The question here is at which share of Ga replaced by Al the mean nearest-neighbour distance of Ga8As7P (Cm) reaches 2.4114 Å, within 0.0020 Å. I answered it with GFN1-xTB calculations in tblite. I could run the calculations only at the following settings: 0, 25, 62.5 and 75 %.

At 25 %, the first calculation yielded 2.4430 Å.

The value was too high. Since one run alone does not indicate the direction, a second run followed at 75 %, giving 2.4121 Å.

This falls within the tolerance, and the search was complete.